At which biaxial strain in the (001) plane does the volume per atom of Fe2SiO4 (spinel) reach 10.355 Å³, within 0.030 Å³? Calculations with PBE in VASP 6.6.1 should answer this. Keep in mind that runs are restricted to -3, -1.5, 0, +1.5 and +3 %.

A first run at 0 % comes out at 10.038 Å³. The value so far is too low. Since stretching a crystal usually gives it more volume, the next setting to try is +1.5 %. It gives 10.198 Å³. Going by a straight line through the last two results, the target should be near +3.0 %. At +3 %, the nearest setting, we get 10.364 Å³. That matches 10.355 Å³ within the tolerance, so no more runs are needed.